### Locating the share of C replaced by Si at which C (diamond) reached the desired volume per atom

In this section, the share of C replaced by Si was sought at which the volume per atom of C (diamond) reached 8.789 Å³ to within 0.700 Å³. The runs were made with PBEsol in VASP 6.6.1. No settings other than 0, 37.5, 62.5, 87.5 and 100 % could be used for the runs.

The search began at 87.5 %, where the value came out at 17.192 Å³. The value was too high. Since one run alone did not indicate the direction, a second one followed at 62.5 %, giving 12.481 Å³.

By a linear estimate through the last two points, the target lay at about 43 %. At 37.5 %, the nearest setting that could be used, the result was 9.134 Å³. Since the value was within the tolerance, the search concluded, having required three runs in all.